**Setting the density of states near the Fermi level of Hf3CN2 (Immm) through the thickness of a film with (001) faces**

At what thickness of a film with (001) faces does the density of states near the Fermi level of Hf3CN2 (Immm) come to 0.47 states/eV per atom, within 0.01 states/eV per atom? The runs below, done with PBEsol in the unnamed code, answer this. Keep in mind that we can run it at 4.8, 9.6, 14.5 and 19.3 Å, and at no other setting.

The first setting tried was 9.6 Å, and it gave 0.44 states/eV per atom. That is too low, and from one run alone it isn't clear which way to go, so the second run was at 19.3 Å. It gave 0.30 states/eV per atom.

That step went the wrong way, so the next run was at 4.8 Å, on the other side. It gave 0.47 states/eV per atom. With 0.47 states/eV per atom at 4.8 Å, the target is met. In all, this took three runs.